How to find the thickness of a film with (110) faces that gives BN (zinc blende) a wanted surface energy

Using PBE in SIESTA, we calculate the surface energy of BN (zinc blende) at several settings of the thickness of a film with (110) faces, looking for the one that gives 3.30 J/m² within 0.01 J/m². Runs are available at 3.8, 6.4, 9 and 11.5 Å and at no other settings.

To begin, we try 9 Å. The result is 3.05 J/m².
We are below the target, so we need a second point to see the trend. At 11.5 Å we get 3.04 J/m².
The last step went the wrong way, so we go to the other side, to 6.4 Å. This gives 3.07 J/m².
We are closer but not there yet. A run further on, at 3.8 Å, gives 3.30 J/m².
That is within the tolerance, and no further runs are needed.